At what biaxial strain in the (100) plane does SiO2 (rutile) have a maximum zone-centre phonon frequency without LO shift of 963 cm⁻¹, within 1 cm⁻¹? Calculations with r2SCAN in the unnamed code answer this. Of all possible settings, only -1, -0.5, 0, +0.5 and +1 % are covered by calculations.

A first calculation at +1 % returns 945 cm⁻¹. Too low a value at the very first setting, which lies at one end of the range, leaves settings on one side only. Of these, +0.5 % is tried next and gives 951 cm⁻¹. Drawing a straight line through the two latest results puts the target near -0.50 %. At -0.5 %, the nearest setting, the result is 963 cm⁻¹. Here the result is close enough to 963 cm⁻¹ to fall within the tolerance, which ends the search.

The runs described above are listed below in the order in which they were made.

```
strain (%)  max. phonon at Γ, no LO shift (cm⁻¹)
1                                            945
0.5                                          951
-0.5                                         963
```